The target is an effective hole mass of 1.973 mₑ, within 0.020 mₑ. The candidates are 10 crystals that contain tantalum. Each run uses r2SCAN+rVV10 in VASP on one candidate. Before these calculations, all structures were relaxed with PBEsol. The table shows the minimum direct gap for each candidate. These values were obtained in earlier calculations.

```
candidate           minimum direct gap (eV)
Lu3TaO7 (C222_1)                       3.85
La3TaO7 (C222_1)                       4.21
LuTaO4 (I4_1/amd)                      4.85
LaLuTa2O8 (C2)                         4.55
Ba3SrTa2O9 (P-3m1)                     3.99
Sc3TaO7 (C222_1)                       3.99
YTaO4 (I4_1/a)                         5.13
TaNbN2 (Imm2)                          0.85
CsLiTa2O6 (Pmm2)                       4.01
Y3TaO7 (C222_1)                        4.26
```

The choice of candidates is guided by earlier results. For crystals that contain tantalum, those with a larger minimum direct gap mostly have a larger effective hole mass.

A first calculation for CsLiTa2O6 yields an effective hole mass of 1.431 mₑ.

This is below the target. The next crystal is LuTaO4, whose minimum direct gap of 4.85 eV is larger. It gives 1.481 mₑ.

This result is too low. A crystal with a larger minimum direct gap is therefore next. This is YTaO4, with a minimum direct gap of 5.13 eV. It gives 1.991 mₑ.

YTaO4 gives 1.991 mₑ, close enough to 1.973 mₑ. No further candidate is needed.